Reaching a target mean nearest-neighbour distance in W (bcc) by varying the pressure

The question: at which pressure does the mean nearest-neighbour distance of W (bcc) reach 2.7163 Å, within 0.0020 Å? Calculations with PET-OMat-S in UPET answer it. Only the settings 0, 5, 10 and 15 GPa are open to us.

First run: at 0 GPa, the result is 2.7590 Å. So far the value is too high. We know that pressure usually brings the atoms closer together. The search therefore moves to 10 GPa. The result is 2.7299 Å. The last two runs define a straight line. That line hits the target at roughly 14.7 GPa. The run at 15 GPa, the nearest setting, gives 2.7169 Å. This falls within the tolerance. No further runs are needed.